The aim was to find which of 8 single layers had an ionisation energy of 4.637 eV, within 0.040 eV. The ionisation energy was calculated for one candidate at a time with RPBE in Quantum ESPRESSO.

Each candidate's mean nearest-neighbour distance, known from previous calculations, is shown in the table below.

| candidate | mean nearest-neighbour distance (Å) |
|---|---|
| WMoTe4 | 2.758 |
| MoSe2 | 2.559 |
| InTe | 2.888 |
| VS2 | 2.381 |
| MoS2 | 2.423 |
| WMoSe4 | 2.555 |
| InSe | 2.707 |
| MoTe2 | 2.755 |

The candidates were ordered using earlier results for single layers: in those, a larger mean nearest-neighbour distance mostly meant a lower ionisation energy.

First, InSe was calculated: 5.839 eV.

Being too high, the result pointed to a larger mean nearest-neighbour distance. WMoTe4 (2.758 Å) was calculated next and gave 4.651 eV.

This crystal met the target within the tolerance, so the search ended here.